HfN (rock salt): finding the strain along [111] under uniaxial stress for a given density

Find the strain along [111] under uniaxial stress that brings the density of HfN (rock salt) to 13.999 g/cm³ within 0.010 g/cm³. Calculations use revTPSS in VASP. Restrict the search to -1.2, 0, +1.2 and +2.4 %, since these are the only settings at which runs can be carried out.

At +1.2 % the result is 13.864 g/cm³.

The value so far is too low. Since stretching a crystal usually lowers its density, the next setting to try is −1.2 %, which gives 13.992 g/cm³. This is within the tolerance of the target, so the search ends here.